The goal is an effective hole mass of 0.341 mₑ, within 0.080 mₑ, found among 13 crystals of three elements. The effective hole mass of each candidate is calculated in turn with rSCAN in VASP. The structures come from an earlier relaxation with PBE. From earlier calculations, we already know the minimum direct gap of every candidate. The table lists them.

```
candidate         structure  minimum direct gap (eV)
Si3Ge3N8               R-3m                     3.10
HfSnO4                 P2/c                     3.87
Al3InO6                  Pm                     2.42
Hf3N2O3                Cmcm                     3.89
CsPbBr3    cubic perovskite                     2.14
ZrTiS4                P-4m2                     0.58
Al4Sb3As               P3m1                     0.56
GaAlSb2                  Cm                     0.88
Al2SbAs                 R3m                     0.78
ZnGeN2               Pna2_1                     2.05
LiCuBr2              P4/mmm                     1.84
HgPb2S3               P-3m1                     0.73
LiCuCl2              P4/mmm                     2.24
```

For crystals of three elements, the minimum direct gap and the effective hole mass have mostly risen together in earlier results. So we pick candidates with that in mind.

The search opens with Al3InO6, whose effective hole mass is 2.985 mₑ. That is above the target. A crystal with a smaller minimum direct gap should help, so Al4Sb3As (0.56 eV) is next, giving 0.235 mₑ. Drawing a straight line through the last two results, the target should lie near a minimum direct gap of 0.63 eV. The closest remaining candidate is ZrTiS4 (0.58 eV), which gave 0.344 mₑ. That matches 0.341 mₑ within the tolerance, so this is our crystal.